The target is a density of 7.085 g/cm³ for LaSb2 (Cmce), within 0.010 g/cm³. The setting to vary is biaxial strain in the (001) plane. Each run uses PBEsol in VASP. The settings at which a calculation may be performed are restricted to -2.4, -1.2, 0, +1.2 and +2.4 %.

Start at 0 %. The result is 7.179 g/cm³. So far the result was too high. It is known that stretching a crystal usually lowers its density. That pointed to +2.4 % as the next setting. The run gave 7.047 g/cm³. A straight line through the last two runs reaches the target at about +1.7 %. The nearest available setting is +1.2 %. It gives 7.121 g/cm³. The available settings cannot reach 7.085 g/cm³. The target lies between the results of the neighbours +1.2 % and +2.4 %. Each result is outside the tolerance. The nearer one belongs to +1.2 %: 7.121 g/cm³. On a straight line, the target would be reached at about +1.8 %.